We want a crystal with a mean nearest-neighbour distance of 3.0936 Å, within 0.0600 Å, from a list of 15 crystals of space group C2/m. Method: PBEsol, program: VASP, one candidate per run. Known mean atomic mass values for the candidates:

```
candidate   mean atomic mass (u)
Li2CrCoO4                  23.60
Li2ScSbS4                  38.60
YAg2PS4                    57.98
CdPb5Te6                  159.50
Ta2CoO6                    57.43
Sr2SiCN4                   33.92
Li3NbV3O8                  26.30
Hf2In2O7                   63.51
Cd3SiGe2N6                 49.55
CdPb4Te5                  157.92
Ag3Au5Sn8                 141.13
CaH2CClO3                  17.19
Pb6Te2SeS3                139.46
Li2LuBiS4                  65.76
NiRu                       79.88
```

In earlier results for crystals of space group C2/m, those with a higher mean atomic mass mostly showed a larger mean nearest-neighbour distance. So we lean on the mean atomic mass when choosing. We started with CaH2CClO3. Its mean nearest-neighbour distance comes out at 1.4120 Å. That falls short. Trying a higher mean atomic mass with CdPb5Te6 (159.50 u) gives 3.1145 Å. This is the crystal we were looking for, found after two runs.